The question is which of 11 single layers has an ionisation energy of 5.601 eV, within 0.070 eV. The ionisation energy is calculated for one candidate at a time with HSEsol in VASP 6.6.1. Before these calculations, the structures were relaxed with PBE+D3(BJ). The band gap of each candidate is known from earlier calculations and is listed in the following table.

| candidate | band gap (eV) |
|---|---|
| GaSe | 2.881 |
| GaTe | 2.169 |
| AuI | 2.608 |
| ZrSnS4 | 1.012 |
| Zn2AsBr | 0.885 |
| ZrHfSe4 | 0.999 |
| GaS | 3.286 |
| CaCdBr4 | 4.538 |
| MoS2 | 2.412 |
| WMoS4 | 2.390 |
| Sb2Se3 | 1.342 |

The selection relies on a trend found earlier for single layers: a larger band gap mostly accompanies a higher ionisation energy.

Starting with Zn2AsBr, one obtains 4.719 eV. Since the value is too low, the search moves to a larger band gap and takes WMoS4 (2.390 eV), which yields 6.269 eV. The last two results, connected by a straight line, point to a band gap of about 1.741 eV. The next candidate is therefore Sb2Se3, whose band gap of 1.342 eV is closest. Its result is 5.641 eV. The crystal thus meets the target of 5.601 eV, and no further candidate is examined.